## Search over biaxial strain in the (0001) plane for a wanted density of Co3Cu4 (R-3m)

Which biaxial strain in the (0001) plane gives Co3Cu4 (R-3m) a density of 9.4 g/cm³ within 0.1 g/cm³? Runs with PBEsol in VASP answer this. The available settings are limited to 0, +1, +2 and +3 %.

The first run, at +1 %, gives 9.2 g/cm³.

0 % comes next, because the value is too low and stretching a crystal usually lowers its density. It yields 9.4 g/cm³. The search is complete after two runs, as this result lies within tolerance.